Finding the biaxial strain in the (001) plane at which MnPS3 (C2/m) reaches a chosen volume per atom

For MnPS3 (C2/m), the task is to find the biaxial strain in the (001) plane at which the volume per atom comes to 19.78 Å³, give or take 0.02 Å³. The runs were done with rev-vdW-DF2 in VASP 6.6.1. Since the calculations can only be done at -0.5, 0, +0.5 and +1 %, the question really comes down to which of these settings gets closest.

I started at 0 %, which gives 19.93 Å³. The current result is too high, and stretching a crystal usually gives it more volume. Putting those two together, the next setting to try was -0.5 %. It gave 19.77 Å³. This result is within the tolerance, which ends the search.